Dependence of the minimum direct gap of BN (P6_3/mmc) on the strain along [11-20] under uniaxial stress

At what strain along [11-20] under uniaxial stress does the minimum direct gap of BN (P6_3/mmc) come to 5.196 eV, within 0.004 eV? To find out, calculations were run with G0W0@PBEsol in VASP 6.6.1. The atomic positions and cell shapes were optimized in advance with another method, rev-vdW-DF2. Calculations are available only at the settings -3, -2, -1 and 0 %.

At 0 %, the first calculation yields 5.121 eV.

The result of the first run, made at an end of the range, is too low. Only settings on one side are left, and −2 % comes next, giving 5.193 eV.

Since this value is within the tolerance of the target value, no further runs are needed.